Electron affinity across a set of sheets that contain oxygen

We search 10 sheets that contain oxygen for an electron affinity of 6.9 eV, within 0.1 eV, calculating one candidate at a time with rVV10 in the unnamed code.

For each candidate, the mean nearest-neighbour distance from earlier calculations is given in the table.

| candidate | form | mean nearest-neighbour distance (Å) |
|---|---|---|
| SnO | 3 layers | 2.163 |
| PdPtTe4O10 | 2 layers | 1.947 |
| MgMn2O8 | 2 layers | 1.653 |
| CoMoTeO6 | single layer | 1.874 |
| HfW2O8 | 2 layers | 1.812 |
| TiGeO3 | 2 layers | 1.929 |
| Sn2O3 | single layer | 2.112 |
| PbSeO3 | 2 layers | 1.872 |
| AgNO2 | 3 layers | 1.494 |
| ZnWO4 | single layer | 1.869 |

The choice is guided by earlier results for sheets that contain oxygen, in which a larger mean nearest-neighbour distance mostly coincides with a smaller electron affinity.

For the first candidate, SnO, the electron affinity comes out as 3.3 eV. The result falls short of the target. The next candidate therefore has a smaller mean nearest-neighbour distance: MgMn2O8 (1.653 Å), which gives 6.9 eV. This crystal satisfies the tolerance and is the one looked for, and the search concludes after two runs.